## Ga7As3P4 (R3): finding the biaxial strain in the (0001) plane that gives the wanted mean nearest-neighbour distance

At which biaxial strain in the (0001) plane does the mean nearest-neighbour distance of Ga7As3P4 (R3) come to 2.3791 Å, within 0.0007 Å? We run PBEsol calculations in VASP 6.6.1 to find out. At present the workflow accepts just the settings -0.5, 0, +0.5 and +1 %.

Our first run uses 0 % and returns 2.3746 Å. The last run leaves the value too low. It is known that stretching a crystal usually moves its atoms apart. Accordingly, the next run takes +0.5 %, giving 2.3793 Å. The result matches 2.3791 Å within the tolerance, and the search stops after two runs. If we interpolate between the runs, exactly 2.3791 Å falls at about +0.479 %.